# Crystals of space group P6_3/mmc screened for maximum zone-centre phonon frequency without LO shift

To identify a crystal with a maximum zone-centre phonon frequency without LO shift of 390.3 cm⁻¹ (tolerance 20.0 cm⁻¹) among 9 crystals of space group P6_3/mmc, candidates were calculated sequentially with rev-vdW-DF2 in Quantum ESPRESSO 7.5.

Values of volume per atom for each candidate, from earlier calculations, are listed below.

| candidate | volume per atom (Å³) |
|---|---|
| MoS2 | 17.9 |
| BN | 9.0 |
| WSe2 | 20.6 |
| SnC | 20.7 |
| GeC | 16.2 |
| WS2 | 18.0 |
| CrSe2 | 18.9 |
| MoSe2 | 20.5 |
| HfS2 | 22.2 |

Among crystals of space group P6_3/mmc, a larger volume per atom has mostly been found together with a lower maximum zone-centre phonon frequency without LO shift in earlier results. This trend is used to select candidates.

The search starts with MoSe2, which gives 347.7 cm⁻¹.

Below target. Next is CrSe2, with a smaller volume per atom (18.9 Å³). Result: 395.6 cm⁻¹.

This crystal is the one sought, and the search ends.